Using UPET with PET-OMat-S, the bulk modulus is calculated for one candidate at a time, to find which of 9 crystals that contain lanthanum has a value of 47.9 GPa, within 3.0 GPa.

The table below lists the volume per atom of each candidate, taken from earlier calculations.

| candidate | structure | volume per atom (Å³) |
|---|---|---|
| ThLa2Cd3Ir3 | Amm2 | 23.2 |
| La3InB | Pm-3m | 30.3 |
| LaAs | rock salt | 29.7 |
| La2MnFeO6 | Fm-3m | 12.1 |
| LaZnAuSb2 | P3m1 | 28.5 |
| LaSb | rock salt | 35.1 |
| LaP | rock salt | 27.7 |
| La2VCuO6 | P4/mmm | 12.1 |
| LaTiGa4 | P6/mmm | 19.6 |

For crystals that contain lanthanum, previous calculations suggest that a larger volume per atom usually goes together with a smaller value of the bulk modulus. The search made use of this trend.

The search starts with LaAs, which gives 62.5 GPa.

The value is too high. The next choice is therefore LaSb, which has a larger volume per atom of 35.1 Å³, and its result is 49.5 GPa.

This matches the target of 47.9 GPa within the tolerance, so the search among the crystals ends here.